Using PET-MAD-S 1.6 in UPET, we calculate the Debye temperature of one candidate after another from 12 crystals of two elements until one comes within 10 K of 392 K. Earlier calculations give the mean nearest-neighbour distance for every candidate, as set out in the following table.

```
candidate,structure,mean nearest-neighbour distance (Å)
Si7Ge3,R3m,2.370
Si9Sn,R3m,2.373
FeSi,P2_13,2.254
AgPd3,Cu3Au type,2.800
AlW7,P2/m,2.715
WN,wurtzite,1.974
NbMo,Imma,2.760
Si3Sn,P3m1,2.422
Ag2Pt3,C2/m,2.757
SiSn5,P-3m1,2.724
TaNb6,I4/mmm,2.870
Cu5Mo,P6_322,2.558
```

Among crystals of two elements, a larger mean nearest-neighbour distance has mostly gone together with a lower Debye temperature in earlier results, and this is used to choose among the candidates. For the first candidate, FeSi, the Debye temperature comes out at 680 K. That is too high, so the next candidate is a crystal with a larger mean nearest-neighbour distance: AgPd3, whose mean nearest-neighbour distance is 2.800 Å. It gives 262 K. From the last two results, a straight line suggests a mean nearest-neighbour distance of about 2.630 Å. The remaining candidate closest to this is Cu5Mo (2.558 Å), giving 341 K. Assuming a straight line through the last two results gives an estimated mean nearest-neighbour distance of 2.402 Å. Of the candidates still open, Si3Sn, with 2.422 Å, is closest. It gives 390 K. This crystal meets the requirement, and the search is complete.